**Matching a desired longitudinal speed of sound within a set of crystals that contain zinc**

We want to find, among 10 crystals that contain zinc, one whose longitudinal speed of sound is 4.230 km/s to within 0.090 km/s. Each candidate is calculated in turn with PET-OMat-S in UPET.

Earlier calculations give the mean nearest-neighbour distance for every candidate, as listed in the following table.

```
candidate            mean nearest-neighbour distance (Å)
ZnSiN2 (P3m1)                                       1.79
NbZn3 (Cu3Au type)                                  2.79
HfZnO3 (R-3)                                        2.05
Zn5TeSeS3 (Imm2)                                    2.43
Mg2ZnCdO4 (R-3m)                                    2.18
ZnMo3N (Pm-3m)                                      2.22
Zn5HgS6 (P3m1)                                      2.37
Na6ZnSe2S2 (Cmc2_1)                                 2.66
MgZn7Si4 (P-43m)                                    2.56
Zn4CdS5 (R3m)                                       2.37
```

In earlier results for crystals that contain zinc, the mean nearest-neighbour distance and the longitudinal speed of sound mostly move in opposite directions, those with a larger mean nearest-neighbour distance having a lower longitudinal speed of sound. We follow this trend in choosing.

1. Starting with Zn5TeSeS3, we obtain 4.595 km/s.
2. Since the result is too high, we move to MgZn7Si4, whose mean nearest-neighbour distance of 2.56 Å is larger. Its result is 4.401 km/s.
3. Following a straight line through the previous two results leads to a mean nearest-neighbour distance of about 2.67 Å, so the next candidate is Na6ZnSe2S2, at 2.66 Å. It gives 4.000 km/s.

A search of this kind can end without a result, and this one did. The rule that steered the search, together with the values already obtained, places the wanted mean nearest-neighbour distance between 2.56 Å and 2.66 Å. None of the remaining candidates lies in that interval, and the closest result, 4.401 km/s, belonged to MgZn7Si4.